### A search of crystals that contain manganese for a specified density

We sought, among 10 crystals that contain manganese, a crystal with a density of 8.822 g/cm³ to within 0.100 g/cm³. Candidates were calculated one after another with PBEsol using Quantum ESPRESSO 7.5. The mean atomic mass of each candidate is already known and is listed below.

```json
[
  {"candidate": "V2MnRu", "structure": "P4/mmm", "mean atomic mass (u)": 64.5},
  {"candidate": "Sr2TiMnO6", "structure": "P4/mmm", "mean atomic mass (u)": 37.4},
  {"candidate": "Mn5Si3", "structure": "P6_3/mcm", "mean atomic mass (u)": 44.9},
  {"candidate": "MnCr4FeS8", "structure": "F-43m", "mean atomic mass (u)": 41.1},
  {"candidate": "Mn2FeNi3", "structure": "Pmmm", "mean atomic mass (u)": 57.0},
  {"candidate": "Mn9Cu3CN2", "structure": "P-3m1", "mean atomic mass (u)": 48.3},
  {"candidate": "Ba2MnHgO4", "structure": "P4/mmm", "mean atomic mass (u)": 74.3},
  {"candidate": "NbMnAs2", "structure": "P-3m1", "mean atomic mass (u)": 74.4},
  {"candidate": "Mn3NiN", "structure": "P-4m2", "mean atomic mass (u)": 47.5},
  {"candidate": "MnSn", "structure": "P2_13", "mean atomic mass (u)": 86.8}
]
```

Earlier results establish a tendency within crystals that contain manganese: those with a higher mean atomic mass mostly have a higher density. The candidates were chosen with this in mind. For Sr2TiMnO6, the first candidate, the calculation yields 5.490 g/cm³. To raise the result, we selected a crystal with a higher mean atomic mass: Ba2MnHgO4, at 74.3 u. Its calculation yields 6.916 g/cm³. Since the result is too low, MnSn, whose mean atomic mass is higher at 86.8 u, was calculated next, giving 8.781 g/cm³. This crystal thus satisfies the target of 8.822 g/cm³ within the tolerance and is the one sought.